Searching crystals that contain sulfur for a target effective electron mass

To find which of 10 crystals that contain sulfur reaches an effective electron mass of 0.48 mₑ within 0.02 mₑ, calculations with LAK in VASP 6.6.1 are made candidate by candidate. Prior to the calculations, rev-vdW-DF2 was used to relax the crystal structures.

For each candidate, earlier calculations give the minimum direct gap shown in the table.

```
candidate    structure  minimum direct gap (eV)
WMo3S8           P-6m2                    1.648
GeSn2Se3S3        P3m1                    0.948
Ge2SeS          Pmn2_1                    1.435
Ge3SnS4             Pm                    1.609
Zr3Hf2Se3S7       P3m1                    1.439
GeSb2S4            R3m                    0.302
Pb3SO6            Cmcm                    2.990
GePbSeS             Pm                    0.718
HfSn2Se3S3        P3m1                    1.691
Ge4TeSe2S           Pm                    0.927
```

Among crystals that contain sulfur, a larger minimum direct gap has mostly gone with a larger effective electron mass in earlier results, and this guides the search. Calculated first, Ge3SnS4 gives 0.27 mₑ. Since the result is too low, the next candidate has a larger minimum direct gap. This is Pb3SO6, at 2.990 eV, and it gives 0.72 mₑ. With the result above the target, HfSn2Se3S3 is chosen for its smaller minimum direct gap of 1.691 eV. It gives 0.48 mₑ. Since this is within the tolerance of the target value, this crystal is the one that was looked for, found after three runs.